# Finding the pressure that gives TiNbRu2 (Heusler) a chosen maximum zone-centre phonon frequency without LO shift

At what pressure does the maximum zone-centre phonon frequency without LO shift of TiNbRu2 (Heusler) come to 220 cm⁻¹, give or take 2 cm⁻¹? This search answers the question with PBE calculations run in SIESTA. Runs are available at 0, 5, 10 and 15 GPa and at no other settings.

A first calculation at 10 GPa returns 237 cm⁻¹. That is above the target. To learn which way to go we need a second point, and at 0 GPa the result is 214 cm⁻¹. Since the results at 0 GPa and 10 GPa bracket the target, we try 5 GPa, which lies between the two, and get 225 cm⁻¹. The target of 220 cm⁻¹ is bracketed by the results of the adjacent settings 0 GPa and 5 GPa, and neither result lies within the tolerance. This ends the search without a match. The best available is 5 GPa, with 225 cm⁻¹, while a straight line between the two results gives about 2.7 GPa as the setting that would reach the target.